Finding the biaxial strain in the (001) plane that gives Mg2SO (P4/mmm) the wanted volume per atom

We need the biaxial strain in the (001) plane that brings the volume per atom of Mg2SO (P4/mmm) to 14.345 Å³, within 0.020 Å³. Runs are made with PBE in Quantum ESPRESSO 7.5. The calculations cover -1, -0.5, 0, +0.5 and +1 %. No other settings are available.

First run, at 0 %: 14.133 Å³. It is known that stretching a crystal usually gives it more volume. The value is too low, so +0.5 % is the next setting. It gives 14.235 Å³.

By a straight line through the last two results, the target lies at about +1.04 %. Closest setting: +1 %. It gives 14.339 Å³. That meets the target of 14.345 Å³ within the tolerance. No further runs are needed.